The aim is the biaxial strain in the (001) plane at which the density of W2Si3C5 (I-4m2) comes to 7.673 g/cm³, within 0.010 g/cm³. The runs use PET-OMAD-S in UPET 0.3.1. No setting other than -3, -2, -1 and 0 % can be run.

Run one, at -1 %: 7.591 g/cm³.

The current value is too low, and stretching a crystal usually lowers its density. This points to -3 % as the next setting. It gives 7.765 g/cm³.

Drawing a straight line through the last two points puts the target near -1.9 %. At -2 %, the nearest available setting, the value is 7.676 g/cm³.

The result lies close enough to 7.673 g/cm³, within the tolerance, and the search is complete.

Each run mentioned above appears in the table below, earliest first.

```
strain (%)  density (g/cm³)
-1                    7.591
-3                    7.765
-2                    7.676
```